At what pressure would the density of CaTiO3 (cubic perovskite) reach 4.212 g/cm³, within 0.010 g/cm³? Calculations with r2SCAN in GPAW 26.7.0 were used to find out. Only a fixed set of settings was available for the simulations: 0, 4, 8, 12 and 16 GPa.

The search began at 8 GPa, which gave 4.077 g/cm³. With the current value too low, the search drew on a basic fact: pressure raises the density. Following it, the next run was made at 16 GPa and gave 4.213 g/cm³. The value was within the tolerance of the target, which ended the search after two runs.